Finding the strain along [0001] under uniaxial stress at which LiSbTe2 (P-3m1) reaches a chosen minimum direct gap

The aim here is to find the strain along [0001] under uniaxial stress at which the minimum direct gap of LiSbTe2 (P-3m1) reaches 0.68 eV, within 0.01 eV. This is done with calculations using PBEsol in Elk. It should be kept in mind that runs are possible only at -3, -2, -1 and 0 %.

Starting at 0 %, the calculated value is 0.75 eV. Since the first result was too high and it came from the setting at the very end of the range, the search had to move in the only direction left. This led to −1 %, which gave 0.70 eV. The direction was right, but the step was not large enough, so −2 % is tried next and gives 0.65 eV. The search ends without a match. The results for −2 % and −1 % bracket the target of 0.68 eV, but both are outside the tolerance, and there is no setting between them. The nearest result is 0.70 eV, from −1 %. Drawing a straight line between the two results gives an estimate of about −1.4 % for the target.